For TiGeO4 (P312), the aim is to find the biaxial strain in the (0001) plane at which the in-plane stress becomes 0.22 GPa, within 0.02 GPa. This was done with PBEsol, using VASP 6.6.1. Keep in mind that we can run it at -1, -0.5, +0.5 and +1 %, and at no other setting.

The first setting tried was -1 %, and it gave -0.21 GPa.

Up to now the value is too low. It is known that more stretching needs more tensile stress. Following that, the search moves on to +0.5 %, where the result is 0.09 GPa.

Going by a straight line through the last two points, the target should be reached near +1.15 %. The nearest available setting, +1 %, gave 0.21 GPa.

That meets the target within the tolerance, so there was no need to go further. In all, the search used three runs.